## Search over pressure for a target band gap of BaMg2Sb2 (P-3m1)

The task is to find the pressure at which BaMg2Sb2 (P-3m1) has a band gap of 0.779 eV, within 0.005 eV. The calculations use PBEsol in Quantum ESPRESSO 7.5. The available settings are limited to 0, 1.5, 3 and 4.5 GPa.

The first run, at 0 GPa, gives 0.813 eV. At the extreme setting of the first run, the value is too high. This leaves settings on one side only. The search moves to 1.5 GPa. It gives 0.782 eV. The result is close enough to the target. No further runs are needed.